**Which of the crystals that contain tungsten reaches a given mean nearest-neighbour distance**

The runs below search 11 crystals that contain tungsten for one whose mean nearest-neighbour distance is 2.553 Å, allowing 0.030 Å either way. Each run covers one candidate and uses LDA in SIESTA.

For every candidate, the mean atomic mass is already known. It is given in the following table.

```
candidate   structure  mean atomic mass (u)
V2WMoS8          Pmm2                    53
Cu2WS4          I-42m                    63
TiWN2           P-6m2                    65
TiW3Te3Se5       P3m1                   115
TaWO3              Cm                    83
WO2          fluorite                    72
W2SeS3             Cm                    90
TaW2Mo2        I4/mmm                   148
WS2               R3m                    83
WMoTe4             Pm                   132
WMoSb2I2        P-6m2                   130
```

Within crystals that contain tungsten, previous results show a link between the two properties: a higher mean atomic mass mostly means a larger mean nearest-neighbour distance. The next candidate is chosen with this in mind.

WMoSb2I2 is calculated first, with a result of 2.777 Å. That is above the target. The next candidate therefore has a lower mean atomic mass: TiW3Te3Se5, at 115 u, which gives 2.602 Å. To bring the result down, the search picks a crystal with a lower mean atomic mass: W2SeS3 (90 u). It gives 2.413 Å. This search did not find a matching crystal in three runs. Its results, read together with the search rule, place the wanted mean atomic mass between 90 u and 115 u. No untried candidate has a mean atomic mass within those bounds. The closest value obtained was 2.602 Å, for TiW3Te3Se5.